### Crystals of space group P-3m1: selection by formation energy

Search across 14 crystals of space group P-3m1. Target formation energy: -0.7386 eV/atom ± 0.0700 eV/atom. Each candidate is run with PBEsol in Quantum ESPRESSO 7.5.

For each candidate, mean nearest-neighbour distance is already known from earlier calculations:

| candidate | mean nearest-neighbour distance (Å) |
|---|---|
| Sc5NiN6 | 2.180 |
| TiNb2C3 | 2.194 |
| SrCd2Bi2 | 3.040 |
| Li2AlRhO4 | 1.821 |
| Ba3Ta2PbO9 | 2.166 |
| Sc3AuRh2 | 2.757 |
| TiCrAlC | 2.192 |
| SrCa2P2 | 2.893 |
| Ba3RuSn2O9 | 2.195 |
| Mn2CdSiO6 | 1.883 |
| Zr3CN2 | 2.283 |
| Y3Cu2Au | 2.942 |
| SrCd2As2 | 2.798 |
| Sc3Ni2Pt | 2.707 |

Guide for the selection: in earlier results for crystals of space group P-3m1, mean nearest-neighbour distances and formation energies mostly rise together.

Ba3RuSn2O9 is run first and gives -2.0843 eV/atom.

Result too low. Next candidate Y3Cu2Au, mean nearest-neighbour distance 2.942 Å, larger than before. Result -0.4392 eV/atom.

A straight line through the last two results puts the target at a mean nearest-neighbour distance of about 2.806 Å. Closest remaining: SrCd2As2 (2.798 Å), giving -0.6296 eV/atom.

Line through the last two results: mean nearest-neighbour distance ≈ 2.716 Å. Nearest candidate left is Sc3Ni2Pt at 2.707 Å. It gives -0.7440 eV/atom.

The result is close enough to -0.7386 eV/atom, so this crystal is the one. Search finished.